Using PBE in Quantum ESPRESSO 7.5, we compute the maximum atomic spin moment of 9 crystals of the CsCl type one by one until a candidate reaches 2.8 μB within 0.1 μB. All calculations use structures that we first relax with PBEsol. For each candidate, the density of states near the Fermi level is known from earlier calculations, as the following table shows.

```
candidate,DOS within 0.2 eV of the Fermi level (states/eV per atom)
FeRh,0.95
FeCo,0.68
CoRu,1.72
CoPt,1.62
MnRh,0.75
CoRh,1.42
MnAl,0.98
MnZn,0.50
MnHg,0.84
```

The choice of candidates follows a trend seen in earlier results for crystals of the CsCl type. In these, a higher density of states near the Fermi level usually comes with a smaller maximum atomic spin moment. CoPt comes first, with a calculated maximum atomic spin moment of 2.0 μB. The value falls short of the target. We therefore choose MnAl, whose density of states near the Fermi level is lower at 0.98 states/eV per atom, and obtain 1.8 μB. The result for MnAl moves away from the target, against the rule of thumb, so the density of states near the Fermi level is not all that counts. We continue the search. Since the result is too low, the next candidate has a lower density of states near the Fermi level. MnZn (0.50 states/eV per atom) gives 2.8 μB. The value matches the target of 2.8 μB within the tolerance, so this crystal ends the search after three runs.